Using GPAW with PBE, we look for the strain along [110] under uniaxial stress at which the volume per atom of InCuSe2 (I-42d) comes to 25.83 Å³, to within 0.02 Å³. Runs are possible only at 0, +1.5, +3 and +4.5 %.

First run: 0 %, giving 25.42 Å³. The value so far is too low. Since stretching a crystal usually gives it more volume, the next run moves to +1.5 %, which gives 25.56 Å³.

From the last two results, a straight line suggests roughly +4.4 %. The nearest choice is +4.5 %, which gives 25.82 Å³. The target of 25.83 Å³ is met within the tolerance, and the search is complete after three runs.